The target is a defect formation energy of -4.625 eV ± 0.800 eV. Among 12 point defects in crystals that contain oxygen, candidates are calculated one by one using PET-OMat-S (UPET 0.3.1).

For each candidate, the outward shift of the neighbours is available from earlier calculations and is given in the table below.

```
candidate   crystal structure                                      defect  mean outward shift of neighbours (Å)
ScInO3                    R32         Sc-on-In antisite, cell of 40 atoms                                -0.054
AlInCu2O4               P-3m1         In-on-Al antisite, cell of 32 atoms                                 0.162
Ca6GeSnO2               Fm-3m                Ca vacancy, cell of 29 atoms                                 0.136
Mg4SiSnO8               F-43m         Sn-on-Mg antisite, cell of 28 atoms                                 0.155
ZrO2                 P4_2/nmc                Zr vacancy, cell of 23 atoms                                 0.169
CaTi4P6O24                R-3  Ti vacancy (site 1 of 2), cell of 34 atoms                                 0.098
Zn4SiSnO8                 I-4                Zn vacancy, cell of 27 atoms                                 0.109
La2O3                    Ia-3  La vacancy (site 2 of 2), cell of 39 atoms                                 0.414
Sc2AlGaO6                  R3         Sc-on-Ga antisite, cell of 40 atoms                                 0.064
CdSiSnO5                 C2/c                Cd vacancy, cell of 47 atoms                                 0.108
LaYAl2O6                  R32          La-on-Y antisite, cell of 40 atoms                                 0.110
LiO                  P6_3/mmc                 O vacancy, cell of 31 atoms                                -0.149
```

For point defects in crystals that contain oxygen, a higher defect formation energy is mostly found together with a larger outward shift of the neighbours, according to earlier results. Candidates are chosen accordingly.

Initial candidate: the Zn vacancy in Zn4SiSnO8, with 5.968 eV. This is above the target, so the next candidate has a smaller outward shift of the neighbours: the Sc-on-In antisite in ScInO3, with an outward shift of the neighbours of -0.054 Å. It gives -4.933 eV. This crystal meets the criterion. The search ends after two runs.